**Finding the biaxial strain in the (10-10) plane at which AlGa2As3 (P3m1) reaches a target band gap**

At which biaxial strain in the (10-10) plane does the band gap of AlGa2As3 (P3m1) reach 1.28 eV, within 0.01 eV? This question is answered by calculations with G0W0@PBE in VASP 6.6.1. The geometries entering these calculations come from an earlier relaxation with PBE. Only the settings -2.4, -1.6, -0.8 and 0 % can be used in the calculations.

We begin at 0 % and obtain 1.20 eV. An extreme setting was tried first. Its result falls short of the target, which leaves settings on one side only. Next: -1.6 %, with 1.28 eV. With this value the target of 1.28 eV is met within the tolerance, and the search is finished.